**Which biaxial strain in the (001) plane gives ErNbO4 (I-4m2) the density we want**

The question here is at which biaxial strain in the (001) plane the density of ErNbO4 (I-4m2) reaches 6.095 g/cm³, within 0.010 g/cm³. We answer it with PBEsol calculations in the unnamed plane-wave code. Runs can only be done at the following settings: 0, +1.5, +3 and +4.5 %.

The first run, at 0 %, gives 6.247 g/cm³. Running +1.5 % next gives 6.176 g/cm³. The choice of side comes from the fact that stretching a crystal usually lowers its density, and the value before it was too high. Drawing a straight line through the last two results puts the target near +3.2 %. We run the closest setting, +3 %, and get 6.096 g/cm³. This falls inside the tolerance, so the search is finished.